## A target maximum zone-centre phonon frequency without LO shift among crystals of space group P6_3/mmc

Which of 12 crystals of space group P6_3/mmc reaches a maximum zone-centre phonon frequency without LO shift of 229.41 cm⁻¹, within 20.00 cm⁻¹? rev-vdW-DF2 calculations in CP2K 2026.2 test one candidate at a time. Already known for all candidates is the mean atomic mass:

```
candidate  mean atomic mass (u)
BN                           12
NbS2                         52
Ge                           73
WTe2                        146
WS2                          83
KLiTe                        58
TaSe2                       113
TiSn                         83
MoSe2                        85
TaC                          96
AlN                          20
TaSn                        150
```

Earlier results for crystals of space group P6_3/mmc show that a higher mean atomic mass mostly goes with a lower maximum zone-centre phonon frequency without LO shift, which guides the choice.

The first candidate, KLiTe, gives 340.96 cm⁻¹. To come down, the next choice is Ge, whose mean atomic mass of 73 u is higher. It gives 270.01 cm⁻¹. This is too high. The next candidate should have a higher mean atomic mass. WS2, at 83 u, gives 431.67 cm⁻¹. Against the rule of thumb, WS2 lands further from the target. The mean atomic mass alone does not decide the result, and the search continues. To come down, the next choice is TaSe2, whose mean atomic mass of 113 u is higher. It gives 259.27 cm⁻¹. This is too high. The next candidate should have a higher mean atomic mass. WTe2, at 146 u, gives 235.07 cm⁻¹. With this result the search has found its crystal, after five runs.